Our aim was to tune the pressure until the lattice parameter c of Ga2In3As3P2 (R3m) came within 0.030 Å of 50.457 Å. All runs were done in VASP 6.6.1 with r2SCAN. The calculations could be done at 0, 1, 2 and 3 GPa only.

At 0 GPa, the result is 50.865 Å.

So far the value is too high. We know that pressure usually shortens the lattice parameters, so the next step was 2 GPa, which gave 50.439 Å. That is within the tolerance, so the search stops here.